**Reaching a target mean nearest-neighbour distance for Zn5TeSe2S2 (I-4m2) by adjusting the strain along [001] under uniaxial stress**

We want the mean nearest-neighbour distance of Zn5TeSe2S2 (I-4m2) to equal 2.444 Å, within 0.001 Å. The setting we vary is the strain along [001] under uniaxial stress. Each run is a Stillinger-Weber calculation in LAMMPS. Only the following settings can be chosen for a run: 0, +1, +2 and +3 %.

We begin at 0 %. The first run gives 2.436 Å. The current value is too low. Here the physics helps, since stretching a crystal usually moves its atoms apart. The next setting is therefore +2 %. It gives 2.441 Å. Let us use a straight line through the last two results. It suggests about +3.2 %. The closest setting we can run is +3 %. The result there is 2.444 Å. The result is close enough to the target of 2.444 Å. We can stop the search now.